Task: among 16 crystals that contain gallium, find one with a band gap of 1.167 eV (tolerance 0.090 eV). Method: PBEsol, in Quantum ESPRESSO 7.5, one candidate per run.

For each candidate, the mean nearest-neighbour distance is already available from earlier calculations:

```
candidate             mean nearest-neighbour distance (Å)
CaLiGaP2 (I-4m2)                                    2.572
AlGaInN3 (C2/m)                                     2.106
AlGaInAs3 (Cm)                                      2.480
GaAuRe2 (P4/mmm)                                    2.633
NbGa3 (I4/mmm)                                      2.666
GaInBP3 (Imm2)                                      2.230
GaIn4As4P (I-4m2)                                   2.563
Al2GaInS6 (P-3m1)                                   2.396
GaTe (rock salt)                                    2.896
Sc6Al3Ga2BN12 (P31m)                                1.894
GaAg3 (Cu3Au type)                                  2.852
Ga2InP3 (Imm2)                                      2.381
Sr3Ga2O6 (I4/mmm)                                   2.065
GaIn2AsP2 (I-4m2)                                   2.483
Nb6AlGa (Pm-3)                                      2.614
ZnGa2O4 (spinel)                                    1.978
```

In earlier results for crystals that contain gallium, the band gap is mostly smaller where the mean nearest-neighbour distance is larger. This is used to select among the candidates.

The first candidate is CaLiGaP2. Its band gap: 0.436 eV.

Since the last result is too low, the next candidate has a smaller mean nearest-neighbour distance: Ga2InP3, at 2.381 Å, giving 1.202 eV.

The result matches the target 1.167 eV, so this is the crystal looked for. The search stops after two runs.